Adjusting the pressure to set the band gap of BaLa3Sb3S (P-6m2)

The question here is which pressure brings the band gap of BaLa3Sb3S (P-6m2) to 0.58 eV within 0.01 eV, and we address it with PBE in Quantum ESPRESSO 7.5. Because the runs could be performed only at 0, 1.5, 3 and 6 GPa, the search for the wanted value is restricted to these settings.

The first run, at 0 GPa, gives 0.60 eV. With the first run at a limit of the range and its value too high, the search could move in one direction only. It turned next to 1.5 GPa, and the result was 0.54 eV. No setting reached the target. The neighbouring settings 0 GPa and 1.5 GPa bracket 0.58 eV, but neither result falls within the tolerance. The closer of the two is 0 GPa, at 0.60 eV, and a straight line between the two results reaches the target at about 0.5 GPa.